I search for the biaxial strain in the (0001) plane that gives Na2PdC2 (P-3m1) an in-plane stress of -1.396 GPa (tolerance 0.100 GPa), calculating with PBE in GPAW 26.7.0. The settings available to me are -2, -1, +1 and +2 %, and no others.

First run at +1 %: 0.618 GPa. The value so far is too high. Since more stretching needs more tensile stress, I moved to -2 %, which gives -1.419 GPa. That is within the tolerance, so I stop here after two runs. Interpolated between the runs, the value would be exactly -1.396 GPa at roughly -1.97 %.